The question addressed here is what strain along [100] under uniaxial stress gives Cd6TeSe2S3 (Cm) a mean nearest-neighbour distance of 2.570 Å, to within 0.001 Å. Each step is a calculation with Stillinger-Weber, carried out in LAMMPS. The available settings are limited to -1, -0.5, 0, +0.5 and +1 %.

Starting at 0 %, the value obtained is 2.564 Å.

The current value is too low, and stretching a crystal usually moves its atoms apart. The search therefore continued with +1 %, which produced 2.570 Å. This meets the target within the tolerance, and the search finished after two runs.